Using rev-vdW-DF2 in VASP, we calculate the minimum optical phonon frequency of 9 crystals that contain chromium one by one until one reaches 67.83 cm⁻¹, within 2.00 cm⁻¹. Earlier calculations give the volume per atom for every candidate, as listed below.

```
candidate,volume per atom (Å³)
CrMoS4 (P-6m2),16.955
CrSe2 (P6_3/mmc),18.781
CrWSe4 (P-6m2),19.733
CrSBr (Pmmn),22.047
TaCrS4 (P-6m2),17.705
CrCoS2Br2 (P2_1/m),20.766
CrCuTe2 (P-4m2),24.419
CrMoSe4 (P-6m2),19.679
Cr2Br3Cl3 (R3),24.108
```

Within crystals that contain chromium, the minimum optical phonon frequency has mostly been higher where the volume per atom is larger, according to earlier results. This rule, limited to crystals that contain chromium, steers the choice of candidates.

We begin with CrCoS2Br2. Its minimum optical phonon frequency comes out as 55.84 cm⁻¹. Because this is too low, we try CrSBr, which has a larger volume per atom (22.047 Å³), and obtain 67.28 cm⁻¹. This is close enough to 67.83 cm⁻¹, so this crystal is the answer to the search.